We determine the strain along [001] under uniaxial stress at which the minimum direct gap of Ba2ZrSnO6 (P4/mmm) reaches 2.902 eV, within 0.020 eV, using PBEsol calculations in Quantum ESPRESSO. Calculations are available only at -3, -2, -1 and 0 %.

The first run, at 0 %, gives 2.556 eV. Starting from an extreme setting, the first run fell short of the target. With one side of the range excluded, -2 % was chosen next and gave 2.783 eV.

A straight line through the last two runs reaches the target at about -3.0 %. The nearest available setting, -3 %, gives 2.901 eV. The value of 2.901 eV at -3 % meets the target. In total, three runs were needed.